### A search over crystals that contain tellurium for a given effective hole mass

The question here is which of 11 crystals that contain tellurium has an effective hole mass of 0.13 mₑ, within 0.01 mₑ. The effective hole mass is calculated with RPBE in GPAW, one candidate at a time. I should mention that the geometries were relaxed with PBEsol before these calculations were done. Here is the band gap of each candidate, as known from earlier calculations:

```
candidate,structure,band gap (eV)
ZnBeTeSe,P3m1,1.299
HfTeO4,Cmmm,1.372
ZnCd2Te3,Cmc2_1,1.036
CdPbTe2,R3m,1.018
Zn3Te2Se,P3m1,0.855
GaInCdTe4,I-4,1.098
Cd4HgTe5,I-4,0.608
Ge2Pb4TeSe4S,Amm2,0.602
Zn4TeS3,P3m1,0.469
Mg2Pb4TeSe4S,Amm2,0.692
Zn2CdHgTe2Se2,Pm,0.390
```

Earlier results for crystals that contain tellurium show that those with a larger band gap mostly have a larger effective hole mass, so I used that to guide the choice.

The first calculation, for HfTeO4, gave 2.81 mₑ. Since the result is above the target, I moved to a smaller band gap and took Zn2CdHgTe2Se2 (0.390 eV), which gave 0.12 mₑ. Since that is close enough to 0.13 mₑ, this crystal is the one the search was meant to find, and the search ends after two runs.